### Screening crystals of space group Cm that contain sulfur by effective hole mass

The aim is to find, among 8 crystals of space group Cm that contain sulfur, one with an effective hole mass of 0.522 mₑ, within 0.010 mₑ. Candidates are calculated one by one with PBEsol in GPAW.

From earlier calculations, the minimum direct gap is known for every candidate:

| candidate | minimum direct gap (eV) |
|---|---|
| Zn3Cd3Te5S | 0.6 |
| Zn3HgS4 | 1.2 |
| Mg3Zn3Se2S4 | 1.6 |
| Mg5HgTe2Se3S | 1.4 |
| Cd4TeS3 | 0.4 |
| HgPb5Te5S | 0.9 |
| Ge5Te3S2 | 0.4 |
| Cd5HgSe3S3 | 0.4 |

For crystals of space group Cm that contain sulfur, earlier results link a larger minimum direct gap to a larger effective hole mass in most cases, which helps pick the next candidate.

1. The first candidate is Cd4TeS3, with an effective hole mass of 0.220 mₑ.
2. That is too low, so the next candidate has a larger minimum direct gap: Zn3HgS4, at 1.2 eV. It gives 0.361 mₑ.
3. Below the target. Mg3Zn3Se2S4 has a larger minimum direct gap, 1.6 eV, and gives 0.591 mₑ.
4. A linear estimate from the last two results gives a minimum direct gap of about 1.5 eV. The closest remaining candidate is Mg5HgTe2Se3S, with 1.4 eV. It gives 0.459 mₑ.

The search stops here. Judging by the results and the rule that guided the search, a crystal with 0.522 mₑ should have a minimum direct gap from 1.4 eV to 1.6 eV. No candidate still untried has a minimum direct gap in that window. The closest was Mg5HgTe2Se3S, with 0.459 mₑ.